We seek the share of Ru replaced by Pt at which the lattice parameter a of PdRuSi (P-62m) equals 6.3521 Å to within 0.0200 Å. The calculations use PBEsol as implemented in GPAW 26.7.0. Runs are limited to 0, 33.3, 66.7 and 100 %, and no intermediate settings are available.

At 66.7 %, the starting point, the result is 6.3826 Å. Because this is above the target and one run cannot show the trend, a second run at 0 % is needed. It yields 6.2420 Å. With the target between the values at 0 % and 66.7 %, the next setting is 33.3 %, lying between them. The result is 6.2965 Å. None of the available settings gives a result within the tolerance of the target value. The target, 6.3521 Å, lies between the results for 33.3 % and 66.7 %, which are adjacent settings. The closest result is 6.3826 Å, for 66.7 %, and a straight line between the two results meets the target at about 55 %.